Search among crystals of space group P-3m1 for a set minimum direct gap

Using VASP with HSE06, we calculate the minimum direct gap of 11 crystals of space group P-3m1 one by one until one comes to 1.8 eV, within 0.1 eV. Before these calculations, all structures were relaxed with a different method, rev-vdW-DF2. The mean atomic masses of the candidates, known in advance, are:

```
candidate  mean atomic mass (u)
Sc2Ge2S5                  43.94
Ga2Ge2O5                  40.52
Lu2Ge2O5                  63.91
Lu2Ge2Te5                125.91
ZnHgS2                    82.52
Ca2Bi2Se5                 99.22
ZnHgSe2                  105.98
Y2Ge2Te5                 106.79
Sr2Bi2Se5                109.78
Ba2Bi2Se5                120.83
ZrTi2S6                   42.15
```

Earlier results for crystals of space group P-3m1 show that those with a higher mean atomic mass mostly have a smaller minimum direct gap. This guides the choice of candidates. The first result, for Ba2Bi2Se5, is 1.0 eV. The result falls short of the target. We move to a lower mean atomic mass and take ZrTi2S6 (42.15 u), which yields 1.2 eV. This is too low, so the next candidate has a lower mean atomic mass: Ga2Ge2O5, with 40.52 u. It gives 1.8 eV. With this, the crystal that was looked for is found.